Using GFN1-xTB in tblite, we look for the pressure at which Si5Ge3 (Cmm2) reaches a lattice parameter a of 7.86 Å, allowing a deviation of 0.01 Å. The calculations can only be run at the following settings: 0, 2, 4 and 6 GPa.

Our first run is at 0 GPa. It gives 8.02 Å. As pressure usually shortens the lattice parameters, and the present value is too high, the search moves towards 4 GPa. With this setting we obtain 7.91 Å. A straight line through the last two runs reaches the target at about 5.8 GPa. The nearest setting available is 6 GPa, which gives 7.86 Å. The result therefore meets the target of 7.86 Å within the tolerance, and we end the search.

For reference, the runs described in this section are gathered below, listed in the order in which they were performed.

```
pressure (GPa)  a (Å)
0                8.02
4                7.91
6                7.86
```